**Search among crystals of space group P312 that contain oxygen for a specified band gap**

Which of 8 crystals of space group P312 that contain oxygen has a band gap of 2.716 eV, within 0.100 eV, was determined by calculating the band gap of the candidates one by one with PBE in Quantum ESPRESSO. All calculations were performed on geometries previously relaxed with PBEsol.

For each candidate, the mean atomic mass is already known and is given in the table below.

```
candidate  mean atomic mass (u)
Hf6CO                    137.37
SrBiSbO6                  57.15
Hf3O                     137.87
CaTiMoO6                  31.10
Zr6CO                     71.92
CaHfMoO6                  45.61
CaMoSnO6                  38.97
Ti3O                      39.90
```

For crystals of space group P312 that contain oxygen, earlier results indicate that the band gap is mostly smaller when the mean atomic mass is higher. This relation was applied in selecting the candidates.

The first candidate was Zr6CO, for which a band gap of 0.000 eV was obtained.

A crystal with a lower mean atomic mass was required, since the result was too low. For CaTiMoO6, with 31.10 u, the calculation yielded 2.715 eV.

Since this result lies within the tolerance, the search was concluded with this crystal.